Target: Debye temperature of 214.0 K (tolerance 10.0 K). Candidates: 11 crystals that contain lithium. Method: vdW-DF-cx, SIESTA, one candidate per run.

The candidates and their known mean atomic mass:

| candidate | structure | mean atomic mass (u) |
|---|---|---|
| Li4HI3 | Pm-3m | 51.18 |
| Li2InNi | F-43m | 46.85 |
| LiYAgP2 | Pmmm | 53.13 |
| LiNbCl6 | R-3 | 39.07 |
| LiIn2Pt | Heusler | 107.92 |
| LiNbO3 | R3c | 29.57 |
| LiMgPdSn | F-43m | 64.09 |
| Li4H3I | Pm-3m | 19.71 |
| Li2BiSbO6 | R3 | 44.06 |
| LiTiAlPd | F-43m | 47.05 |
| NaLi2As | Heusler | 27.95 |

Among crystals that contain lithium, a higher mean atomic mass has mostly gone with a lower Debye temperature in earlier results, and the search uses this. The search starts with LiNbO3, which gives 545.5 K. The result exceeds the target. The next choice, LiIn2Pt, has a higher mean atomic mass of 107.92 u and gives 219.8 K. The crystal sought has been found, after two runs.